At which pressure does the minimum optical phonon frequency of Cu (hcp) reach 119 cm⁻¹, within 1 cm⁻¹? This is answered by calculations with PBEsol in GPAW. For this question, the available settings are 0, 3, 6 and 9 GPa only.

A first calculation at 9 GPa gives 122 cm⁻¹.

An extreme setting was used first, and the value it produced is above the target. Because no setting lies further out, the search proceeds inward to 6 GPa, which gives 119 cm⁻¹.

The target is reached at 6 GPa, with 119 cm⁻¹, after two runs in total.